We want the formation energy of Sr4CaO5 (I4/m) to come to -2.70 eV/atom, give or take 0.01 eV/atom, by changing the share of Sr replaced by Ba. Each run is a calculation with PBEsol in the unnamed plane-wave code. Only the following settings are available for runs: 0, 25, 50, 75 and 100 %.

At 100 %, the starting point, the result is -2.64 eV/atom. The result at the extreme setting exceeds the target, which leaves settings on a single side. Of these, 75 % is the next to run, and it returns -2.67 eV/atom. Drawing a straight line through the last two results, we expect the target near 50 %. We run at 50 %, the closest setting available, and obtain -2.72 eV/atom. Between 50 % and 75 %, which are adjacent settings, the result crosses the target of -2.70 eV/atom. Neither of them is within the tolerance, however. Of the two, 50 % comes closest with -2.72 eV/atom. Drawing a straight line between the two results, we would expect the target at about 60 %.